Goal of this workflow: among 13 films with (11-20) faces, find one whose surface energy is within 0.06 J/m² of 0.86 J/m². The candidates are calculated one at a time in UPET 0.3.1 at the PET-OMAD-S+D3(BJ) level.

For reference, the candidates and their mean nearest-neighbour distances from earlier calculations are:

```
candidate,crystal structure,film,mean nearest-neighbour distance (Å)
HfSiC2(11-20),P3m1,5.0 Å,1.9353
Al2GaIn2As5(11-20),R3m,6.2 Å,2.4873
Sc2AlInN4(11-20),P3m1,8.7 Å,1.9777
In2AsP(11-20),R3m,6.3 Å,2.5540
AlB2P3(11-20),P3m1,6.8 Å,1.9833
Hg5Te2Se2S(11-20),R3m,4.4 Å,2.5882
Zn2Cd2TeS3(11-20),P3m1,6.1 Å,2.3700
Al2InP3(11-20),P3m1,6.0 Å,2.3598
Al2Ga3P5(11-20),R3m,5.8 Å,2.3219
AlGaInP3(11-20),P3m1,4.0 Å,2.3295
ZnSe(11-20),wurtzite,4.0 Å,2.3639
Al3Ga2As3P2(11-20),R3m,5.9 Å,2.3787
K4ZnAs2(11-20),R-3m,8.5 Å,2.7961
```

Earlier results for films with (11-20) faces show that those with a larger mean nearest-neighbour distance mostly have a lower surface energy. This guides which candidate to try next.

The first candidate is K4ZnAs2(11-20), and its surface energy comes out at 0.47 J/m².

Since we fell short, the next choice is Hg5Te2Se2S(11-20), with a smaller mean nearest-neighbour distance of 2.5882 Å. Its result is 0.33 J/m².

For Hg5Te2Se2S(11-20), the value went the wrong way despite the rule of thumb. The mean nearest-neighbour distance does not tell the whole story. We need to go up, so we try Al2InP3(11-20), whose mean nearest-neighbour distance of 2.3598 Å is smaller. The calculation gives 1.18 J/m².

Drawing a straight line through the two latest results, we expect the target near a mean nearest-neighbour distance of 2.4458 Å. The closest remaining candidate is Al2GaIn2As5(11-20) (2.4873 Å), which gives 0.89 J/m².

That matches 0.86 J/m² within the tolerance, so this crystal is the one, found after four runs.